**Search over the strain along [1-100] under uniaxial stress for a target mean nearest-neighbour distance of GeSiC2 (P-6m2)**

This search looked for the strain along [1-100] under uniaxial stress that gave GeSiC2 (P-6m2) a mean nearest-neighbour distance of 1.8023 Å, within 0.0010 Å. The mean nearest-neighbour distance was calculated with r2SCAN+D3(BJ), using GPAW. Runs were possible only at the settings -3, -2, -1 and 0 %, so the calculations were limited to these values.

I started at 0 %, which gave 1.8218 Å. At this point the value was too high. From physics, stretching a crystal usually moves its atoms apart. Following this, −1 % was run next and gave 1.8117 Å. A linear estimate from the last two runs put the target at about −1.9 %. The closest setting available was −2 %, and the run there gave 1.8024 Å. This met the target: at −2 %, the value was 1.8024 Å, after three runs in total.